**Searching hydrogen vacancies for a target defect formation energy**

The target is a defect formation energy of 2.2 eV, within 0.1 eV. There are 12 hydrogen vacancies to choose from. Candidates are calculated one by one, using r2SCAN in VASP 6.6.1.

We start from known values. Earlier calculations give the outward shift of the neighbours of all candidates, listed here.

```
candidate	crystal structure	defect	mean outward shift of neighbours (Å)
CsKHCl	P4mm	H vacancy, cell of 31 atoms	0.67
HfH2	I4/mmm	H vacancy, cell of 23 atoms	-0.03
MgH2	Pbcn	H vacancy, cell of 23 atoms	0.01
AgHF2	R-3m	H vacancy, cell of 31 atoms	0.48
Sr2FeH6	Fm-3m	H vacancy, cell of 35 atoms	0.03
KH2N	P2_1/m	H vacancy, cell of 31 atoms	0.13
TiH	rock salt	H vacancy, cell of 53 atoms	-0.03
NaHS	P2_1/m	H vacancy, cell of 35 atoms	-0.04
CaGaGeH	P3m1	H vacancy, cell of 35 atoms	-0.14
NaH	rock salt	H vacancy, cell of 53 atoms	0.05
TiH2	fluorite	H vacancy, cell of 47 atoms	-0.03
Li2PtH4	I4/mmm	H vacancy, cell of 27 atoms	-0.01
```

Earlier results for hydrogen vacancies show a trend. Those with a larger outward shift of the neighbours mostly have a higher defect formation energy. This guides the choice. The first candidate is the H vacancy in HfH2. Its defect formation energy comes out at 0.6 eV. That is too low. So the next crystal should have a larger outward shift of the neighbours. The choice is the H vacancy in AgHF2, with an outward shift of the neighbours of 0.48 Å. It gives 2.2 eV. The search ends here. This crystal is the one sought.